We have 9 crystals of space group Cm and want the one whose transverse speed of sound is 1.62 km/s, within 0.10 km/s. Each candidate gets its own PET-OMat-S calculation in UPET 0.3.1, one after another.

We already know the mean atomic mass of all the candidates:

| candidate | mean atomic mass (u) |
|---|---|
| Si5SnC6 | 28 |
| Ag4TeSe3S2 | 86 |
| Al4Ni4CuIr | 60 |
| Ti2TaCo3 | 76 |
| Mg2Cd2TeSe3 | 80 |
| CdAg2PbTeS3 | 95 |
| Cu3Sn2Sb2 | 96 |
| Sc4GaB2N7 | 26 |
| HfTaSi3Ge | 86 |

We lean on earlier results for crystals of space group Cm here, which show that those with a higher mean atomic mass mostly have a lower transverse speed of sound. The first candidate is Mg2Cd2TeSe3, with a transverse speed of sound of 1.85 km/s. The result is too high, so a crystal with a higher mean atomic mass comes next: Ag4TeSe3S2, with a mean atomic mass of 86 u. It gives 1.58 km/s. So Ag4TeSe3S2 is our answer, at 1.58 km/s against a target of 1.62 km/s, found in two runs.